The task is to find the share of S replaced by Te at which MgCdS2 (P3m1) has a lattice parameter a of 4.42 Å, to within 0.03 Å. The lattice parameter a is calculated with PET-MAD-S 1.6+D3(BJ) in UPET. Keep in mind that the crystal can be computed at 0, 16.7, 50, 83.3 and 100 % only.

We start at 100 %. The result is 4.57 Å. Next comes 50 %, which gives 4.32 Å. It is chosen because the first run, made at the extreme setting, gave a value that was too high, so only settings on the opposite side are left to try.

The linear estimate from the last two runs is about 70 %. The closest setting we can use is 83.3 %, and there the result is 4.48 Å. The closest result is the one for 83.3 %, at 4.48 Å, but it is still outside the tolerance. The target of 4.42 Å lies between the results for the neighbouring settings 50 % and 83.3 %, and a straight line between those two results reaches it at about 71 %.